The aim is to identify, among 10 crystals of space group P-31m that contain oxygen, one whose elastic constant C12 equals 125.05 GPa within 2.00 GPa. Each candidate is calculated separately in UPET using PET-OMat-S.

Earlier calculations provide the mean nearest-neighbour distance for every candidate, as given in the following table.

| candidate | mean nearest-neighbour distance (Å) |
|---|---|
| CdAs2O6 | 1.9207 |
| CaIr2O6 | 2.0275 |
| SrPd2O6 | 2.0420 |
| CaAs2O6 | 1.9260 |
| NiAs2O6 | 1.8918 |
| SrPt2O6 | 2.0563 |
| PbAs2O6 | 1.9518 |
| SrNi2O6 | 1.9311 |
| CaCo2O6 | 1.8988 |
| Al2MoO6 | 1.9139 |

Among crystals of space group P-31m that contain oxygen, earlier results indicate that a larger mean nearest-neighbour distance mostly goes with a lower elastic constant C12. The choice of candidates follows this trend.

For the first candidate, PbAs2O6, the calculation yields 101.76 GPa. Too low. The search turns to NiAs2O6, whose mean nearest-neighbour distance of 1.8918 Å is smaller, and finds 139.16 GPa. The straight line defined by the last two results meets the target at a mean nearest-neighbour distance of approximately 1.9144 Å. The next calculation is therefore for Al2MoO6, whose mean nearest-neighbour distance of 1.9139 Å is the closest available, and it gives 130.14 GPa. Linear estimation from the two latest results points to a mean nearest-neighbour distance near 1.9264 Å. The remaining candidate closest to this is CaAs2O6 (1.9260 Å), for which the result is 110.86 GPa. From the last two results, a linear estimate suggests a mean nearest-neighbour distance of about 1.9171 Å. The nearest candidate still available is CdAs2O6, with a mean nearest-neighbour distance of 1.9207 Å. It returns 125.77 GPa. This is close enough to the target of 125.05 GPa, and the search concludes with this crystal after five runs.